For YGeSbS4 (I-4m2), the volume per atom is to be brought to 22.20 Å³, within 0.04 Å³, by varying the pressure. Calculations with PBEsol in VASP 6.6.1 supply the values. Results can be obtained at 0, 1, 2 and 3 GPa, but not at intermediate settings.

Run one is made at 0 GPa and gives 22.52 Å³.

The current result is too high, and pressure lowers the volume per atom. This points to 1 GPa as the next setting. The run there gives 22.20 Å³.

This is within the tolerance, and the search ends.